**A crystal of specified bulk modulus from crystals of two elements**

HSE06 calculations in the unnamed plane-wave code, one candidate at a time, seek a bulk modulus of 74.85 GPa (within 7.00 GPa) among 10 crystals of two elements.

Earlier calculations provide the volume per atom of every candidate, listed below.

<table>
<tr><th>candidate</th><th>volume per atom (Å³)</th></tr>
<tr><td>Cd2Si (antifluorite)</td><td>22.3</td></tr>
<tr><td>SnO2 (I-42d)</td><td>23.3</td></tr>
<tr><td>Ta3Pt (Pm-3n)</td><td>17.2</td></tr>
<tr><td>AlNi2 (I4/mmm)</td><td>11.3</td></tr>
<tr><td>Au7Sn (Fm-3m)</td><td>18.2</td></tr>
<tr><td>PtPb2 (fluorite)</td><td>25.5</td></tr>
<tr><td>Al5Cu (Pmmm)</td><td>15.5</td></tr>
<tr><td>Al3Rh5 (Cmmm)</td><td>13.4</td></tr>
<tr><td>ScN (zinc blende)</td><td>14.4</td></tr>
<tr><td>TaN (WC type)</td><td>10.7</td></tr>
</table>

Earlier results for crystals of two elements show that a larger volume per atom mostly goes with a lower bulk modulus. This guides the choice among the candidates.

1. The search starts with AlNi2, whose bulk modulus comes out as 180.29 GPa.
2. Too high. Next is Ta3Pt, whose volume per atom is larger at 17.2 Å³, giving 243.69 GPa.
3. The result for Ta3Pt moved away from the target, against the rule of thumb, so volume per atom is not all that counts. The search goes on. Since the value is too high, the search moves to a larger volume per atom: PtPb2 (25.5 Å³), giving 79.57 GPa.

This crystal meets the target 74.85 GPa within the tolerance and ends the search after three runs.